Task: determine the share of Mn replaced by Cr for which the lattice parameter a of Mn2Ga (I4/mmm) equals 2.8981 Å to within 0.0090 Å, using r2SCAN calculations in GPAW 26.7.0. The runs are restricted to 0, 25, 50, 75 and 100 %, and no other settings are available.

We start at 75 % and obtain 2.9156 Å. Too high, but the direction cannot be judged from one point. A second run at 25 % gives 2.8372 Å. The results at 25 % and 75 % bracket the target. At 50 %, between them, we obtain 2.8729 Å. So no available setting reaches 2.8981 Å within the tolerance: 50 % and 75 % are neighbours whose results lie on either side of it. We settle on 75 %, the closer of the two, with 2.9156 Å. By linear interpolation the target corresponds to about 65 %.

The following table sets out each run in turn, in the order in which the calculations were made.

```
share replaced (%)	a (Å)
75	2.9156
25	2.8372
50	2.8729
```